We search 11 films with (100) faces that contain fluorine for an electron affinity of 0.90 eV, allowing 0.08 eV. The candidates are calculated one after another with r2SCAN, using VASP.

From earlier calculations we know the band gap of each candidate. These values are collected below.

| candidate | crystal structure | film | band gap (eV) |
|---|---|---|---|
| KHF2(100) | I4/mcm | 8.4 Å | 7.74 |
| NaBF4(100) | Cmcm | 10.2 Å | 8.96 |
| CaZnBiF(100) | P4/nmm | 4.2 Å | 0.44 |
| SrBrF(100) | P4/nmm | 10.4 Å | 4.93 |
| BaCdSbF(100) | P4/nmm | 9.1 Å | 1.06 |
| BaClF(100) | P4/nmm | 8.7 Å | 5.89 |
| YOF(100) | P4/nmm | 5.7 Å | 3.88 |
| BaSrF4(100) | P4/nmm | 4.2 Å | 6.60 |
| BaCdAsF(100) | P4/nmm | 6.6 Å | 0.90 |
| SrAgSF(100) | P4/nmm | 8.1 Å | 1.27 |
| SrZnAsF(100) | P4/nmm | 4.1 Å | 1.29 |

The choice is guided by earlier results for films with (100) faces that contain fluorine, in which a larger band gap mostly comes with a smaller electron affinity. First, BaSrF4(100) is calculated. The result is 0.64 eV. The result is below the target. We therefore turn to a crystal with a smaller band gap, namely BaClF(100) (5.89 eV), and obtain 0.71 eV. From a straight line through the two latest results, we expect the target near a band gap of 3.96 eV. The nearest remaining candidate is YOF(100), with 3.88 eV, which gives 0.95 eV. This is the crystal we were looking for, so the search ends here.